## Which biaxial strain in the (001) plane gives PtO2 (Pnnm) the mean nearest-neighbour distance we want

At what biaxial strain in the (001) plane does PtO2 (Pnnm) reach a mean nearest-neighbour distance of 2.048 Å, to within 0.001 Å? I run PBE calculations in CP2K to answer that. Keep in mind that the setup allows -2.4, -1.2, 0, +1.2 and +2.4 % and nothing else.

Starting at 0 %, I get a value of 2.036 Å.
So far the value comes out too low. I choose +1.2 % next because stretching a crystal usually moves its atoms apart, and it gives 2.045 Å.
The value moves toward the target without reaching it, so I go on to +2.4 % and get 2.048 Å.
This meets the target 2.048 Å within the tolerance, so no further runs are needed.

The table below lists all the runs I describe above, in the order I ran them.

```
strain (%)  mean nearest-neighbour distance (Å)
0                                         2.036
1.2                                       2.045
2.4                                       2.048
```